For Ta3W5 (Pmmm), the share of W replaced by Nb is varied until the lattice parameter c equals 9.29 Å within 0.01 Å. Each run is an r2SCAN calculation in VASP 6.6.1. Only the settings 0, 20, 60, 80 and 100 % can be run.

A first calculation at 60 % returns 9.25 Å. With the value too low and no direction yet known, the next setting is 100 %. Result: 9.35 Å. Drawing a straight line through the last two points puts the target near 76 %. The run at 80 %, the closest available setting, gives 9.29 Å. The result meets the target of 9.29 Å within tolerance. The search ends after three runs.

The table below lists every run described above, in order of execution.

```
share replaced (%)  c (Å)
60                   9.25
100                  9.35
80                   9.29
```